Goal: find, among 15 crystals of two elements, a crystal whose effective hole mass is 0.34 mₑ give or take 0.03 mₑ. Method: GLLB-SC, code: GPAW, one crystal per run. The crystal structures were relaxed beforehand with r2SCAN, not with the method used for these values.

Before starting, it helps to have the band gap of each candidate at hand. These values come from earlier calculations:

```
candidate    structure  band gap (eV)
AlP           wurtzite            3.3
PbTe         rock salt            1.5
AlP        zinc blende            2.8
CdTe          wurtzite            1.4
InBr              Cmcm            1.9
AlSb          wurtzite            1.9
NaBr         rock salt            7.9
TlBr              Cmcm            3.8
InS               Pnnm            2.5
Si5Ge             Imm2            1.0
Na3Sb         P6_3/mmc            1.9
LiBr         rock salt            8.4
AuCl          I4_1/amd            3.2
Si9Ge              I-4            1.0
MgSe         rock salt            3.9
```

Earlier results tell us that for crystals of two elements, the effective hole mass is mostly larger when the band gap is larger. That guides the choice here.

1. For AuCl, the first candidate, the effective hole mass is 0.59 mₑ.
2. Above target, so we go to CdTe, whose band gap is smaller at 1.4 eV. Result: 0.24 mₑ.
3. Too low. The next candidate is InBr, with a larger band gap of 1.9 eV, and it gives 0.35 mₑ.

That is within the tolerance, so this is the crystal we were looking for.